### Finding a given formation energy among crystals that contain arsenic

Candidates: 8 crystals that contain arsenic. Target formation energy -0.13 eV/atom ± 0.02 eV/atom. One calculation per candidate, vdW-DF-C09, SIESTA 5.4.2. Mean atomic mass is available for every candidate:

```
candidate,mean atomic mass (u)
Ga2InSbAs2 (P3m1),87.64
In2BAsP2 (I-4m2),62.89
GaInSbAs (R3m),95.31
Al6AsP5 (P3m1),32.64
Al6SbAsP4 (C222),40.21
In6AsP5 (P3m1),76.56
Ga6AsP5 (P3m1),54.01
Ag3AsSe4 (I-42m),89.30
```

For crystals that contain arsenic, earlier results give a trend: where the mean atomic mass is higher, the formation energy is mostly higher. The choice of candidates follows this. The first candidate, GaInSbAs, gives -0.08 eV/atom. Above target. The next candidate, Ag3AsSe4, has a lower mean atomic mass of 89.30 u and returns 0.06 eV/atom. Away from the target with Ag3AsSe4, contrary to what mean atomic mass suggested. Continuing the search. To lower the result, the search moves to a lower mean atomic mass with In6AsP5 (76.56 u), which gives -0.16 eV/atom. To bring the result up, Ga2InSbAs2 is calculated next, with a higher mean atomic mass of 87.64 u. It gives -0.14 eV/atom. This is the crystal sought. Search closed.